Here the question is which of 9 crystals of space group P-4m2 that contain nitrogen reaches a minimum direct gap of 1.924 eV, give or take 0.080 eV. The minimum direct gap is computed for one candidate at a time, with PBEsol in Quantum ESPRESSO 7.5. The following table collects the formation energy of the candidates, as obtained in earlier calculations.

```
candidate	formation energy (eV/atom)
ScBN2	-0.839
ScAl5N6	-1.476
ScAl2Ga3N6	-1.043
Li12CrMoN8	-0.798
KYCdN2	-0.412
RbTiCuN2	-0.643
ScInN2	-0.876
KNaZrN2	-0.469
Ga3BP2N2	-0.338
```

We can use a trend from earlier results for crystals of space group P-4m2 that contain nitrogen: those with a higher formation energy mostly show a smaller minimum direct gap.

First, ScBN2 is calculated, with a result of 0.533 eV. The result is too low. Going to a lower formation energy leads us to ScAl5N6 (formation energy -1.476 eV/atom), with a result of 2.719 eV. The result is too high. Going to a higher formation energy leads us to ScAl2Ga3N6 (formation energy -1.043 eV/atom), with a result of 2.480 eV. The result lies above the target, so we pick ScInN2, whose formation energy of -0.876 eV/atom is higher. Its result is 1.929 eV. That is within the tolerance, so the search ends with this crystal.